To identify which of 12 crystals of space group I4_1/amd has a density of 4.4 g/cm³ within 0.3 g/cm³, we compute the density of individual candidates sequentially with r2SCAN in GPAW.

Known values of mean atomic mass for the candidates are given below.

```
candidate,mean atomic mass (u)
CaSi2,32.1
InAgSe2,95.2
NaS4I,46.4
BaCu2O2,59.3
LuVO4,48.3
BaAu2O2,112.7
CdCu2,79.8
Sb,121.8
YVS4,44.7
SrSi2,47.9
ScAsO4,30.6
CaHfN2,61.6
```

For crystals of space group I4_1/amd, prior data suggest that the mean atomic mass and the density rise together: a higher mean atomic mass mostly coincides with a higher density. This relation is used to guide the search.

The search starts with Sb, which gives 7.0 g/cm³. With the result too high, InAgSe2 is selected for its lower mean atomic mass (95.2 u). Its calculated value is 7.0 g/cm³. The result being too high, the search proceeds to CaHfN2, whose mean atomic mass of 61.6 u is lower. It returns 7.9 g/cm³. For CaHfN2, the value departed from the target against expectation, so the mean atomic mass alone does not determine the outcome. The search proceeds nonetheless. With the result too high, ScAsO4 is selected for its lower mean atomic mass (30.6 u). Its calculated value is 4.4 g/cm³. This identifies the crystal sought, and no further candidates need to be examined.